We looked for a crystal among 16 crystals that contain potassium whose mean nearest-neighbour distance is 3.071 Å, within 0.050 Å, calculating one candidate at a time using MACE-MPA-0 in MACE. For each candidate the mean atomic mass is already known. It is listed here.

```
candidate   structure  mean atomic mass (u)
KBe2BO3F2         R32                  17.1
KZrTiBiO6          Cm                  48.3
KHgS             C2/m                  90.6
KIn9Ni2        P6/mmm                  99.2
KNa7B4O10          P1                  18.3
K2NbBiO6           R3                  47.6
KMn2As2        I4/mmm                  59.8
KNiF3          I4/mcm                  31.0
K3SbCl6         Fm-3m                  45.2
K2SnPbCl6      P4/mmm                  61.7
K4ZnCd3O6          P1                  46.8
RbK3Te4Se         R3m                  88.0
KLaHf2S6       P4/mmm                  72.7
KLaSb            Imm2                  99.9
K6TaNbSe16         C2                  73.8
K3Cd2Cl7       I4/mmm                  49.2
```

Earlier results for crystals that contain potassium show that those with a higher mean atomic mass mostly have a larger mean nearest-neighbour distance. This guides the choice of the next candidate.

A first calculation for K3Cd2Cl7 yields a mean nearest-neighbour distance of 2.788 Å. That is too low, so a crystal with a higher mean atomic mass comes next: K2SnPbCl6, with a mean atomic mass of 61.7 u. It gives 3.025 Å. The search is finished: this is the crystal that was sought, found after two runs.